In this exercise, the band gap of 13 crystals that contain antimony is calculated one candidate at a time, using mBJ in VASP, until one comes within 0.030 eV of 0.725 eV. The crystal structures had been relaxed with r2SCAN before these calculations were carried out. The following table gives the known mean atomic mass for each candidate.

```
candidate           mean atomic mass (u)
AlIn2Sb3 (Imm2)                      104
Al2In4SbAs5 (Cm)                      84
AlGa2In3Sb6 (P1)                     103
AlIn3SbAsP2 (Cm)                      79
InAlSb2 (P3m1)                        96
AlGa2In3Sb6 (C222)                   103
In3Sb2As (Imm2)                      110
In4SbAsP2 (Pm)                        90
Al2GaSb2As (Imm2)                     74
AlGa3Sb2As2 (Amm2)                    79
K2CuSbCl6 (Fm-3m)                     48
GaIn2Sb3 (Cc)                        111
AlIn3Sb2P2 (Cmm2)                     85
```

Previous work on crystals that contain antimony shows that a higher mean atomic mass mostly comes with a smaller band gap, which gives us a sensible order in which to try the candidates.

1. The first candidate is AlGa2In3Sb6 (P1), whose band gap comes out at 0.667 eV.
2. Too low. A lower mean atomic mass should help, so In4SbAsP2 is next, with a mean atomic mass of 90 u. It gives 0.210 eV.
3. The result for In4SbAsP2 moved away from the target, against the rule of thumb, so the mean atomic mass is not all that matters. The search continues. To bring the value up, we pick a crystal with a lower mean atomic mass: K2CuSbCl6, at 48 u. This gives 1.035 eV.
4. The result is above the target, so we move to a crystal with a higher mean atomic mass. We choose Al2GaSb2As (74 u), which gives 1.147 eV.
5. Contrary to the rule of thumb, Al2GaSb2As takes us further from the target. Clearly the mean atomic mass does not decide everything, but we carry on. Since the value is too high, we try AlIn3Sb2P2, whose mean atomic mass is higher at 85 u. The result is 0.725 eV.

This crystal meets the requirement, so no further candidates need to be checked.